For Ti2N (rutile), we look for the thickness of a film with (100) faces that brings the density of states near the Fermi level to 0.92 states/eV per atom, to within 0.03 states/eV per atom, using PBE calculations in Quantum ESPRESSO. For this, the options are 5, 7.4, 9.9 and 12.4 Å, with nothing outside that list.

At 9.9 Å, the first result is 1.07 states/eV per atom.

Since the result is above the target and one run cannot show the way, the next run is at 5 Å. It comes out at 1.53 states/eV per atom.

Since the last step made things worse, we switch to 12.4 Å, on the opposite side. The result is 0.90 states/eV per atom.

Close enough to 0.92 states/eV per atom, so no further runs are needed.